# Which biaxial strain in the (001) plane gives the target volume per atom for HfO2 (Pbca)

To find out which biaxial strain in the (001) plane brought the volume per atom of HfO2 (Pbca) to 11.78 Å³ (within 0.02 Å³), I did a series of calculations in SevenNet 0.13.0 with SevenNet-0. I was limited to runs at 0, +0.8, +1.6 and +2.4 %, so no intermediate settings were tried.

I started at 0 %, which gave 11.65 Å³. With the result too low, I used the fact that stretching a crystal usually gives it more volume to pick the side of the next step. +0.8 % gave 11.77 Å³. The result was within the tolerance, which ended the search after two runs.